**Determination of the biaxial strain in the (0001) plane at which SiGe3Sn6 (R3m) attains a prescribed density**

The aim is to find the biaxial strain in the (0001) plane that brings the density of SiGe3Sn6 (R3m) to 5.30 g/cm³, within 0.01 g/cm³. This is done by a sequence of calculations with MACE-MPA-0 in MACE. The settings open to calculation are restricted to -0.8, 0, +0.8 and +1.6 %.

A value of 5.24 g/cm³ results from the first run, at +0.8 %. The value obtained so far is too low. Since stretching a crystal usually lowers its density, the next run is made at 0 %, which gives 5.29 g/cm³. This is within the tolerance, and the search ends.